A crystal with an electron affinity of 4.87 eV within 0.10 eV is sought among 10 films that contain sulfur. The calculations, performed one candidate at a time, employ HSE06@PBE in GPAW 26.7.0. The crystal structures were relaxed beforehand with r2SCAN. For each candidate, the band gap has been determined in earlier calculations. These values are collected below.

```
candidate,crystal structure,film,band gap (eV)
CdPbSeS(11-20),R3m,8.1 Å,2.19
Cd6TeS5(100),C2,18.9 Å,1.90
MgZnSeS(11-20),P3m1,10.0 Å,3.49
ZnCd2Se2S(100),I-4m2,10.5 Å,2.25
CdS(10-10),NiAs type,9.9 Å,1.35
CdBiS2Br(010),C2/m,4.0 Å,3.32
Sr2SeS(110),P4/mmm,9.3 Å,3.48
Zn3TeSeS(100),Imm2,8.1 Å,2.43
BaSnS2(010),P2_1/c,12.1 Å,2.61
Zn3SO2(110),Cmc2_1,5.1 Å,3.40
```

Among films that contain sulfur, previous calculations indicate that a larger band gap generally accompanies a smaller electron affinity, and the selection is made accordingly.

The search starts with Zn3SO2(110), which gives 3.98 eV.

The value lies below the target. The next candidate, BaSnS2(010), has a smaller band gap of 2.61 eV and gives 1.68 eV.

The result for BaSnS2(010) moved away from the target, contrary to the rule of thumb, indicating that the band gap is not the only factor. The search continues. With the result too low, Cd6TeS5(100) is selected for its smaller band gap (1.90 eV). Its calculated value is 4.34 eV.

This result is too low, so a crystal with a smaller band gap is chosen next: CdS(10-10), with a band gap of 1.35 eV. It gives 4.92 eV.

The target is reached by CdS(10-10), which gives 4.92 eV, after four runs in total.